Using GPAW 26.7.0 at the LDA level, I search 8 crystals of space group Pm for an effective hole mass of 0.371 mₑ, with a tolerance of 0.070 mₑ, calculating one candidate at a time. The structures used here had been relaxed beforehand with rev-vdW-DF2, a different method.

I start from the band gap values of the candidates, known from earlier calculations and collected in the following table.

```
candidate   band gap (eV)
WMo3Te5S3           0.694
WMo3Te2S6           0.740
ZrPtSe2S2           0.330
GeSnPb2S4           0.666
WMo3Te6SeS          0.650
Ge4Te3S             0.309
W2Mo2Te7S           0.633
W4Te3Se5            0.806
```

For crystals of space group Pm, earlier results indicate that the effective hole mass is mostly larger where the band gap is larger. This guides my choice.

The first candidate is WMo3Te5S3, for which I obtain 2.129 mₑ. The result exceeds the target. I therefore choose ZrPtSe2S2, whose band gap is smaller at 0.330 eV, and obtain 0.712 mₑ. The value lies above the target, so I select Ge4Te3S, with a smaller band gap of 0.309 eV. I find 0.123 mₑ. I stopped the search once no untried candidate remained with band gap between 0.309 eV and 0.330 eV, the range implied by my results and by the search rule. In total I made three runs. The closest I came was Ge4Te3S's 0.123 mₑ.